The question is at which share of O replaced by N the lattice parameter c of MgZnO2 (P-6m2) reaches 4.351 Å, within 0.004 Å, and MACE-MPA-0 calculations in MACE are used to find it. We can run the calculation at 0, 6.25, 12.5 and 25 % and at no other setting.

The search begins at 12.5 %, which gives 4.322 Å. The value is below the target. With only one run there is no way to know which direction helps, so a second calculation at 0 % follows and yields 4.364 Å.

A straight line through the last two runs reaches the target at about 3.9 %. The nearest available setting is 6.25 %, which gives 4.349 Å. The result is within the tolerance, which ends the search after three runs.